Task: find the biaxial strain in the (001) plane at which the minimum direct gap of HfSi2SnO8 (I-4m2) reaches 2.929 eV, within 0.020 eV. Calculations with PBE in GPAW answer this. At -3.6, -2.4, -1.2 and 0 % a run is possible, and at no other setting.

Run one: 0 %, giving 2.663 eV. Already at an end of the range, the first run gave a value that is too low. That leaves settings on one side only. Next is −2.4 %, which gives 2.938 eV. That is within the tolerance of the target, so the search ends.